The task was to find which of 13 crystals of space group Pm had a Young's modulus of 155.89 GPa, within 6.00 GPa. The Young's modulus was calculated with MACE-MPA-0 in MACE 0.3.16 for one candidate at a time. The volume per atom of each candidate was already known from earlier calculations and is listed below.

```json
[
  {"candidate": "Pd2Pt2SiGe3", "volume per atom (Å³)": 16.203},
  {"candidate": "CoNiPd2Si2Ge2", "volume per atom (Å³)": 14.114},
  {"candidate": "Ni3RuSi4", "volume per atom (Å³)": 12.624},
  {"candidate": "AlGa2As2N", "volume per atom (Å³)": 18.817},
  {"candidate": "HfTi2NiSi4", "volume per atom (Å³)": 14.621},
  {"candidate": "AlB3Sb2As2", "volume per atom (Å³)": 18.527},
  {"candidate": "Al3Ga3In2N8", "volume per atom (Å³)": 12.273},
  {"candidate": "NiCu2Sn", "volume per atom (Å³)": 13.837},
  {"candidate": "SiGeSn4N8", "volume per atom (Å³)": 15.144},
  {"candidate": "La2YScO6", "volume per atom (Å³)": 16.935},
  {"candidate": "Zr4Ti3TaSi8", "volume per atom (Å³)": 16.307},
  {"candidate": "Co6NiRu", "volume per atom (Å³)": 11.411},
  {"candidate": "FeCo2Ni2Pd3", "volume per atom (Å³)": 12.995}
]
```

Previous results for crystals of space group Pm pointed to a lower Young's modulus in those with a larger volume per atom, and this served as the guide for the search.

We started with Co6NiRu, which gave 282.00 GPa. Since the value was too high, the next candidate had a larger volume per atom. This was Pd2Pt2SiGe3, with a volume per atom of 16.203 Å³, and it gave 123.60 GPa. Drawing a straight line through the last two results gave a volume per atom of about 15.226 Å³ for the target. We chose SiGeSn4N8, whose volume per atom of 15.144 Å³ was nearest among those left, and obtained 105.98 GPa. SiGeSn4N8 did not follow the rule of thumb, and its result ended further from the target. The volume per atom therefore did not fully decide the outcome, and we carried on. Because the last result was too low, FeCo2Ni2Pd3, with a smaller volume per atom of 12.995 Å³, was calculated next and gave 202.34 GPa. A linear estimate based on the last two results gave a volume per atom of about 14.031 Å³. CoNiPd2Si2Ge2, with 14.114 Å³, came nearest of the candidates left and gave 153.75 GPa. This crystal met the requirement, and no further candidates were checked.